### Matching an electron affinity within films with (100) faces

Target: an electron affinity of 3.24 eV ± 0.09 eV, among 14 films with (100) faces. Each electron affinity is calculated individually with PBE in GPAW 26.7.0. The table lists the band gap of each candidate, taken from earlier calculations.

```
candidate	crystal structure	film	band gap (eV)
Pb5Se4S(100)	Immm	8.7 Å	1.109
HfTiO4(100)	I-4m2	7.8 Å	2.992
ZrGeO4(100)	Cmmm	9.9 Å	0.533
AlGaInAs3(100)	Imm2	6.2 Å	0.297
AlIn4P5(100)	I-4	18.5 Å	1.020
Cs2PdI6(100)	I4/mmm	4.6 Å	0.931
Si3GeO8(100)	Cmmm	9.1 Å	2.882
AgInTe2(100)	P-42_1m	14.7 Å	0.831
Zr3Se2O4(100)	–	7 Å, Se at the surface	0.240
AlPO4(100)	I-4	5.1 Å	5.661
CdBiS2Br(100)	C2/m	6.6 Å	0.838
SiGe4(100)	C2/m	5.8 Å, H-capped	1.599
In4SeS5(100)	C2	19.5 Å	0.452
SiSn(100)	Pmma	4.2 Å, H-capped	1.749
```

Among films with (100) faces, a larger band gap has mostly gone with a smaller electron affinity in earlier results. The search uses this to pick candidates. The first candidate is CdBiS2Br(100), with an electron affinity of 4.17 eV. Too high. The next candidate, SiSn(100), has a larger band gap of 1.749 eV and gives 3.23 eV. This is the crystal the search was looking for.